To determine at which biaxial strain in the (0001) plane the density of WMoS4 (P-6m2) comes to 6.31 g/cm³ (within 0.01 g/cm³), we performed a series of MACE-MPA-0+D3(BJ) calculations with MACE. Runs can be carried out only at 0, +0.5, +1 and +1.5 %, with no intermediate settings.

The search starts at +0.5 % with a result of 6.27 g/cm³.

It is known that stretching a crystal usually lowers its density. As the value reached so far is too low, the search moves to the side this points to, where 0 % gives 6.32 g/cm³.

The result lies close enough to 6.31 g/cm³ to fall within the tolerance, and no further runs are needed.

An exact value of 6.31 g/cm³ would correspond, by interpolation, to about +0.100 %.